Which of 11 crystals that contain oxygen has a band gap of 1.222 eV, within 0.200 eV? We calculate the band gap with HSE06@PBE in GPAW, one candidate at a time. The structures used here come from an earlier relaxation with r2SCAN+D3(BJ), not with the method of the present calculations. The following table shows the known mean atomic mass of each candidate.

\begin{tabular}{lrr}
\hline
candidate & structure & mean atomic mass (u) \\
\hline
Ge3Sb2O9 & P6\_3/m & 43 \\
Sb2S2O & C2/m & 65 \\
SnO2 & P6\_3mc & 50 \\
H2O & I4\_1/amd & 6 \\
Ge2H2O3 & R-3 & 28 \\
CdH2O2 & P-3m1 & 29 \\
ZnSn5O6 & Pm & 63 \\
MgSn5O6 & Cm & 59 \\
Bi2Te2O & P4/nmm & 138 \\
MgSnO2 & Imma & 44 \\
MgSnO2 & P4mm & 44 \\
\hline
\end{tabular}

Earlier results for crystals that contain oxygen show that those with a higher mean atomic mass mostly have a smaller band gap. We use this to guide the choice of the next candidate.

For MgSnO2 (Imma), the first candidate, the calculated band gap is 2.433 eV. Too high. The next choice is ZnSn5O6, with a higher mean atomic mass of 63 u, and it yields 1.099 eV. Since this is close enough to 1.222 eV, we have found the crystal and stop here after two runs.